We determine the pressure for which the mean nearest-neighbour distance of CdSe (wurtzite) equals 2.601 Å within 0.002 Å, and we do so by running PET-OMAD-S calculations in UPET. For this question, the available settings are 0, 1, 2 and 3 GPa, and we cannot compute any values in between.

We start at 0 GPa and obtain 2.633 Å.

So far the result is too high. We know that pressure usually brings the atoms closer together. This points to 1 GPa, which yields 2.617 Å.

A linear estimate from the last two points puts the target at about 2.0 GPa. The closest setting available is 2 GPa, and it yields 2.602 Å.

This lies within the tolerance of the target, so the search ends after three runs.